The task is to find the strain along [0001] under uniaxial stress at which Ga5InAs6 (P3m1) has a density of 5.256 g/cm³, within 0.005 g/cm³. The runs use PBE+D3(BJ) in GPAW 26.7.0. Runs can be done only at -3, -2, -1 and 0 %.

A first calculation at -2 % yields 5.328 g/cm³. Known from physics: stretching a crystal usually lowers its density. With the current value too high, the search moves to -1 % and obtains 5.294 g/cm³. Drawing a straight line through the last two results puts the target at about +0.1 %, so 0 % is run next and gives 5.258 g/cm³. The run at 0 % gives 5.258 g/cm³ and so meets the target. The search needed three runs.